**Searching among crystals of space group R3m that contain sulfur for a prescribed volume per atom**

Which of 13 crystals of space group R3m that contain sulfur has a volume per atom of 23.73 Å³, within 0.50 Å³? We calculate the volume per atom one candidate at a time with PET-MAD-S 1.6 in UPET.

The following table gives the known mean atomic mass of every candidate.

```
candidate,mean atomic mass (u)
Cd5SeS4,76.9
Ge4SeS7,49.5
Zn5Se2S3,58.1
AlAgS2,49.7
Zn5SeS4,53.4
Hg5SeS4,121.0
ZnPbSeS,95.9
Sn4Se7S,88.3
Y4CdAs4S,80.0
Rb2SI3Br3,91.5
Zn4CdSe2S3,62.8
NaCSN,20.3
InAgSeS,83.4
```

Guided by earlier results for crystals of space group R3m that contain sulfur, in which the volume per atom is mostly larger where the mean atomic mass is higher, the search proceeds accordingly. For ZnPbSeS, the first candidate, the volume per atom comes out as 28.30 Å³. Too high: the next candidate needs a lower mean atomic mass. Cd5SeS4, at 76.9 u, yields 26.02 Å³. Drawing a straight line through the last two results suggests a mean atomic mass near 57.8 u. The nearest remaining candidate is Zn5Se2S3 (58.1 u), giving 20.82 Å³. From a straight line through the latest two points, the target corresponds to a mean atomic mass of about 68.6 u. We calculate Zn4CdSe2S3 (62.8 u), the closest match, and obtain 21.96 Å³. The search ends without a match. The results so far and the guiding rule place the wanted crystal at a mean atomic mass between 62.8 u and 76.9 u, yet no untried candidate lies in that interval. The closest result, 21.96 Å³, belongs to Zn4CdSe2S3.